**Finding the biaxial strain in the (001) plane that gives BaSrZr2O6 (Amm2) a desired volume per atom**

This section seeks the biaxial strain in the (001) plane at which BaSrZr2O6 (Amm2) attains a volume per atom of 14.439 Å³, to within 0.020 Å³, using PBEsol as implemented in VASP. Calculations are available only at -1, -0.5, 0, +0.5 and +1 %, so the answer can be given only in terms of these settings.

At +1 %, the initial run produces 14.610 Å³.

The value obtained so far is too high, and since stretching a crystal usually gives it more volume, the next run was placed at 0 %, which gave 14.432 Å³.

The result is thus within the tolerance, which concludes the search after two runs.